Goal: find the strain along [100] under uniaxial stress at which WMo3Te8 (Imm2) has a volume per atom of 25.364 Å³, give or take 0.020 Å³. Method: rev-vdW-DF2 in VASP. The runs are limited to the following settings: -2.4, -1.6, -0.8 and 0 %.

Starting point −2.4 %, result 25.008 Å³. The value so far is too low. Since stretching a crystal usually gives it more volume, the next run goes to −0.8 %, which gives 25.252 Å³.

A straight line through the last two runs reaches the target at about −0.07 %. The nearest available setting is 0 %, which gives 25.372 Å³. Good enough. The search ends here, after three runs in total.